Finding the biaxial strain in the (100) plane at which Ge2SiN4 (I-42d) reaches a target mean nearest-neighbour distance

The aim is the biaxial strain in the (100) plane at which Ge2SiN4 (I-42d) has a mean nearest-neighbour distance of 1.7666 Å, to within 0.0005 Å. Calculations use PBEsol in Quantum ESPRESSO. The choice is limited to -2.25, -1.5, -0.75 and 0 %, since calculations are possible at these settings and at no others.

Starting at 0 %, the result is 1.7740 Å.
It is known that stretching a crystal usually moves its atoms apart. Because the current value is too high, the next run used −1.5 % and obtained 1.7669 Å.
That result is within the tolerance, and the search stops after two runs.